Goal: find which of 9 crystals of space group Amm2 has a transverse speed of sound of 3.6 km/s, within 0.1 km/s. Candidates are calculated one at a time with SevenNet-0 in SevenNet.

The candidates and their known mean atomic masses are listed below.

```
candidate      mean atomic mass (u)
MnFeB2                         33.1
MnCu4HgGe2Te8                 104.7
CoIr3Ru2                      139.6
Co5Pd3                         76.7
Ga3InSbAs3                     83.8
YFeNi2Pt2                     108.7
Ta2NbC3                        81.8
Ti4Ga2Fe5Co                    55.8
Ba2NbInO6                      57.8
```

Earlier results for crystals of space group Amm2 show that those with a higher mean atomic mass mostly have a lower transverse speed of sound. This guides the choice.

The first calculation, for Ti4Ga2Fe5Co, gives 2.6 km/s.

Since the value is too low, we pick MnFeB2, whose mean atomic mass is lower at 33.1 u. The result is 3.6 km/s.

That matches the target of 3.6 km/s, so this crystal is the one sought. The search ends after two runs.